Choosing the thickness of a film with (11-20) faces that gives ZnCd2HgO4 (P3m1) a target electron affinity

Problem: at which thickness of a film with (11-20) faces does the electron affinity of ZnCd2HgO4 (P3m1) reach 4.991 eV, within 0.040 eV? We answer this with PBEsol calculations in VASP. Calculations are available only at the following settings: 3.5, 5.2, 6.9 and 8.7 Å.

At 3.5 Å, the first result is 4.199 eV.

Our first choice was an extreme setting, and it produced a value that is too low. Only one side of the range is left to search. Running 6.9 Å gives 5.011 eV. We have reached the target of 4.991 eV within the tolerance, so we stop.